Screening crystals of space group P4/mmm by minimum direct gap

Which of the 13 crystals of space group P4/mmm reaches a minimum direct gap of 3.2 eV, within 0.1 eV, follows from calculations with PBE in CP2K, run for one candidate at a time.

Earlier calculations give the formation energy of each candidate, as the following table lists.

| candidate | formation energy (eV/atom) |
|---|---|
| La2YAlO6 | -3.04 |
| LaSc2S4Cl | -1.98 |
| SrTiAl2O6 | -2.61 |
| Sr3Zr2HfO9 | -3.31 |
| Ba3ZrTi2O9 | -3.14 |
| Tl2ICl | -0.92 |
| Na2TaNbO6 | -2.59 |
| BaZrAl2O6 | -2.85 |
| SrCaF4 | -3.89 |
| KLaZr2O6 | -3.18 |
| Rb2NaBiCl6 | -1.57 |
| TiCd2SiO6 | -1.94 |
| LaSc2S4Br | -1.92 |

The search relies on a trend from earlier results for crystals of space group P4/mmm: where the formation energy is higher, the minimum direct gap is mostly smaller.

The first result, for Na2TaNbO6, is 2.0 eV. Too low. A candidate with a lower formation energy follows, namely KLaZr2O6 at -3.18 eV/atom, and yields 3.2 eV. The search ends here, after two runs, with this crystal as the answer.